**Searching over the strain along [010] under uniaxial stress to reach a target density for CoNiCu (Cm)**

For CoNiCu (Cm), we looked for the strain along [010] under uniaxial stress at which the density was 8.95 g/cm³, give or take 0.01 g/cm³. We ran MACE-MPA-0 in MACE 0.3.16 at one setting after another. We could only run calculations at -3, -2, -1 and 0 %, so we limited the search to these settings.

We started at 0 % and got 8.91 g/cm³. We were too low at this stage. Since stretching a crystal usually lowers its density, we moved to -1 %, on the side that should correct this. That run gave 8.95 g/cm³. This was within the tolerance, so the search stopped here.